For ZnSiN2 (R3m), the share of Zn replaced by Mg that brings the lattice parameter c to 15.7947 Å within 0.0100 Å was sought through calculations with PBE+D3(BJ) in VASP 6.6.1. Runs are restricted to the settings 0, 33.3, 66.7 and 100 %.

The search was begun at 0 %, where 15.5624 Å was obtained. With the first run placed at the end of the range and its value found to be too low, the settings on one side were excluded. The calculation at 33.3 % followed and gave 15.7045 Å. According to a straight line through the two latest results, the target lies at about 54 %. At 66.7 %, the nearest possible setting, 15.7961 Å was obtained. With this, the target was reached to within the tolerance after three runs in total.